I looked for a density of 6.16 g/cm³, within 0.20 g/cm³, among 8 crystals of space group Pnnm. Each candidate was calculated in turn, using PET-OMat-S+D3(BJ) in UPET.

Here are the candidates with their known mean atomic masses:

\begin{tabular}{lr}
\hline
candidate & mean atomic mass (u) \\
\hline
GaInCu2O4 & 47 \\
CaI2 & 98 \\
RuSb2 & 115 \\
RuS2 & 55 \\
ZnCl2 & 45 \\
RuSe2 & 86 \\
RuAs2 & 84 \\
GaTeCl & 78 \\
\hline
\end{tabular}

I chose by mean atomic mass. In earlier results for crystals of space group Pnnm, crystals with a higher mean atomic mass mostly have a higher density. The first candidate was RuAs2. Its density came out at 8.35 g/cm³. That is too high, so I picked a crystal with a lower mean atomic mass: GaInCu2O4, at 47 u. It gave 6.25 g/cm³. This one fits, so I stopped here.